**The share of Cd replaced by Hg at which Cd2PbTe2Se (Cm) attains a specified band gap**

This brief records a search for the share of Cd replaced by Hg that brings the band gap of Cd2PbTe2Se (Cm) to 0.336 eV, to within 0.030 eV, using PBEsol as implemented in CP2K 2026.2. The structures used here are those obtained from an earlier relaxation with r2SCAN. The admissible settings are limited to 0, 25, 50, 75 and 100 %.

The search begins at 50 %, which gives 0.531 eV. Being too high, the result calls for a second run to establish the direction. At 0 %, the value is 0.968 eV. A straight line through the last two runs reaches the target at about 72 %. The nearest available setting, 75 %, gives 0.475 eV. A linear estimate from the last two results places the target near 96 %. At 100 %, the closest setting available, the value is 0.347 eV. The target is thereby reached within the tolerance, which ends the search after a total of four runs.